# Volume per atom of SrZn2Ge2 (I4/mmm) as a function of pressure

The aim is to set the pressure so that SrZn2Ge2 (I4/mmm) reaches a volume per atom of 19.85 Å³, to within 0.02 Å³. Calculations with r2SCAN in VASP 6.6.1 are used for this. We can only run the calculations at 0, 0.5, 1 and 1.5 GPa.

A first calculation at 0 GPa gives 20.29 Å³. So far the value is too high. Since pressure lowers the volume per atom, the search moves to 0.5 GPa. The result is 20.13 Å³.

A straight line through the last two runs reaches the target at about 1.37 GPa. The nearest setting available is 1.5 GPa. It gives 19.85 Å³. This meets the target of 19.85 Å³. We stop here.